Among 11 crystals of space group Amm2 that contain tin, one with a Debye temperature of 161.79 K is wanted. Results within 10.00 K count as a match. The Debye temperature comes from SevenNet-l3i5 calculations in SevenNet 0.13.0, done for one candidate after another. Each candidate has a known mean atomic mass. These values are given below.

\begin{tabular}{lr}
\hline
candidate & mean atomic mass (u) \\
\hline
Ni4CuAuSn2 & 91.59 \\
Mn3Ni3Sn2 & 72.29 \\
Ba2Ti4SnPbO12 & 49.20 \\
NiCu4Au3Sn4 & 114.89 \\
V3Mn3Sn2 & 69.38 \\
CaHf2SnO6 & 61.18 \\
KScSn2O6 & 41.75 \\
Cu4Au3PdSn4 & 118.86 \\
Co3Cu3Sn2 & 75.61 \\
KSn2BiO6 & 58.15 \\
TiSnPb2O6 & 67.70 \\
\hline
\end{tabular}

Earlier results for crystals of space group Amm2 that contain tin show a trend. Those with a higher mean atomic mass mostly have a lower Debye temperature. We use this to guide the choice.

The first candidate is CaHf2SnO6. Its Debye temperature comes out as 367.49 K. The last result is above the target. So I looked for a higher mean atomic mass. Cu4Au3PdSn4 has a mean atomic mass of 118.86 u and gives 166.69 K. This crystal meets the target. No further candidates need to be checked.